The target is a Young's modulus of 241.86 GPa, within 10.00 GPa, among 12 crystals that contain molybdenum. Each candidate is calculated separately with MACE-MPA-0 in MACE.

Known values of formation energy from earlier calculations:

\begin{tabular}{lrr}
\hline
candidate & structure & formation energy (eV/atom) \\
\hline
TaCo3Ir3Mo & Pm & -0.3005 \\
Hf3MoC2N2 & P4mm & -1.0896 \\
CoCu2Mo & P4mm & 0.1358 \\
HfMoTe2Se2 & P2/m & -0.6341 \\
Nb3MoSi4 & Pm & -0.4764 \\
TiMoCN & Pm & -0.7801 \\
VMo2N3 & Cmc2\_1 & -0.5671 \\
CoMoSi & Pnma & -0.5147 \\
NbMo2CN2 & Pm & -0.3534 \\
NbMo & Cmmm & -0.0780 \\
TaMoN2 & Pmm2 & -0.6949 \\
TiMo3CN & Imm2 & -0.3768 \\
\hline
\end{tabular}

Among crystals that contain molybdenum, a higher formation energy mostly goes with lower values of Young's modulus, according to earlier results. The search uses this.

1. For NbMo2CN2, the first candidate, the Young's modulus is 169.38 GPa.
2. That is too low, so a crystal with a lower formation energy comes next: VMo2N3, with −0.5671 eV/atom. It gives 406.65 GPa.
3. The last two results, joined by a straight line, suggest a formation energy of about −0.4187 eV/atom. Among the rest, TiMo3CN (−0.3768 eV/atom) is nearest. It gives 210.76 GPa.
4. By a straight line through the last two points, the target lies at a formation energy near −0.4070 eV/atom. The closest candidate left, Nb3MoSi4 at −0.4764 eV/atom, yields 212.21 GPa.
5. Too low. Moving to a lower formation energy, the next candidate is CoMoSi (−0.5147 eV/atom), which yields 304.60 GPa.

For a target of 241.86 GPa, the search rule and the results so far narrow the formation energy to between −0.5147 eV/atom and −0.4764 eV/atom. No untried candidate lies in this interval, so the search stops here. The closest result remains 212.21 GPa, for Nb3MoSi4.